Picking a crystal with a set density from crystals of space group P4mm

The question is which of 11 crystals of space group P4mm has a density of 6.113 g/cm³, within 0.300 g/cm³. The density is calculated with PBE in VASP, one candidate at a time. Below is the mean atomic mass of each candidate, which is known in advance.

| candidate | mean atomic mass (u) |
|---|---|
| DyMgF | 68.6 |
| PrRh3H | 90.1 |
| AlIn2Sb3 | 103.7 |
| GaBiSe3 | 103.1 |
| La2SiF2 | 68.8 |
| W2Ge3 | 117.1 |
| Be3TeSe2 | 52.1 |
| Te2I3 | 127.2 |
| ZnS7 | 36.2 |
| SrAlO4 | 29.8 |
| BeS | 20.5 |

To pick the next candidate, it helps that earlier results for crystals of space group P4mm show the density mostly rising with the mean atomic mass: a higher mean atomic mass tends to mean a higher density. For La2SiF2, the first candidate, the calculation gives 3.703 g/cm³. With the last result too low, GaBiSe3 follows (mean atomic mass 103.1 u, which is higher), and it gives 6.027 g/cm³. It falls within the tolerance, so the crystal has been found.